Which of 9 films that contain europium has a surface energy of 0.825 J/m², within 0.020 J/m²? To answer this, candidates are calculated one after another using MACE-MPA-0 in MACE.

The candidates and their mean nearest-neighbour distance, as obtained in earlier calculations, are tabulated below.

```
candidate,crystal structure,film,mean nearest-neighbour distance (Å)
EuMg(110),CsCl type,11.3 Å,3.4643
EuS(001),rock salt,11.7 Å,2.8964
EuGe2(11-20),P6/mmm,4.4 Å,2.8254
CaEu(11-20),WC type,7.8 Å,3.9044
EuAl4(100),I4/mmm,4.3 Å,2.7835
EuPd2Si2(100),I4/mmm,4.2 Å,2.5500
EuZn2P2(11-20),P-3m1,8.0 Å,2.5373
EuGdO2(11-20),R3m,5.7 Å,2.2220
EuAl2GaAs(11-20),P3m1,8.5 Å,2.6547
```

For films that contain europium, previous results indicate that the surface energy is mostly lower where the mean nearest-neighbour distance is larger, and the search makes use of this.

The search starts with EuGe2(11-20), which gives 0.659 J/m². With the value below the target, a candidate with a smaller mean nearest-neighbour distance is needed, and EuZn2P2(11-20) (2.5373 Å) gives 0.818 J/m². This crystal is therefore the one being looked for.